### Tuning the band gap of LuYAl2O6 (P-3m1) by biaxial strain in the (0001) plane

Calculations with PW91, done in GPAW 26.7.0, are used to find the biaxial strain in the (0001) plane at which the band gap of LuYAl2O6 (P-3m1) comes to 3.57 eV, within a tolerance of 0.01 eV. The structures used here come from an earlier relaxation with PBE. For reference, the available settings are -1.6, -0.8, 0, +0.8 and +1.6 %, and no others.

The first run, at +1.6 %, gives 3.39 eV.

Since the first run already used the outermost setting and fell short, only one side of the range is left to try. With 0 %, the value comes out at 3.51 eV.

From the last two runs, a linear estimate gives roughly -0.80 %. The next run is at -0.8 %, the nearest available setting, with a result of 3.57 eV.

That is close enough to the target of 3.57 eV, and the search stops here.